Calculations with PET-OMat-S in UPET are used to find the strain along [001] under uniaxial stress at which the volume per atom of Y2WSiO8 (I-4) comes to 11.978 Å³, to within 0.005 Å³. Calculations are available only at 0, +0.5, +1 and +1.5 %.

Initially, a run is made at 0 %. It returns 11.910 Å³.

Stretching a crystal usually gives it more volume, as is known. As the value so far is too low, the search continues with +1 %, which produces 11.977 Å³. This satisfies the tolerance. The search therefore ends, having required two runs in total.